Goal: a minimum direct gap of 0.4 eV, within 0.1 eV, among 9 crystals that contain indium. One candidate per run, calculated with LDA in CP2K.

Each candidate's volume per atom, as obtained in earlier calculations, is given here.

| candidate | volume per atom (Å³) |
|---|---|
| AlGa4InP6 (P3m1) | 20.6 |
| Y2ScInN4 (R-3m) | 12.8 |
| Al2In2As3P (R3m) | 24.2 |
| Al2GaInN4 (P-4m2) | 11.6 |
| ScInO3 (P6_3/mmc) | 12.5 |
| AlInSbP (Pmm2) | 26.3 |
| Al2InAs3 (Imm2) | 23.9 |
| GaIn2N3 (Cmc2_1) | 13.8 |
| Sc2InN3 (I-4m2) | 14.3 |

Among crystals that contain indium, earlier results show that a larger volume per atom mostly goes with a smaller minimum direct gap. This guides the choice of candidates.

First, Al2GaInN4 is calculated. Its minimum direct gap is 1.9 eV. To lower the result, Al2In2As3P is tried, with a larger volume per atom of 24.2 Å³. It gives 0.7 eV. Next, with a larger volume per atom: AlInSbP (26.3 Å³), giving 0.3 eV. The crystal therefore meets the target 0.4 eV, which completes the search.